The question is which pressure gives TiMoCN (R3m) a lattice parameter c of 14.89 Å, within 0.01 Å. Runs at several settings with PBEsol in Quantum ESPRESSO answer it. For reference, the available settings are 0, 3, 6 and 9 GPa, and no others.

The first run, at 0 GPa, gives 14.94 Å.

A value that is too high calls for a change of setting, and pressure usually shortens the lattice parameters. The next choice is 3 GPa, with a result of 14.89 Å. With this, the target of 14.89 Å is reached within the tolerance, and no further runs are needed.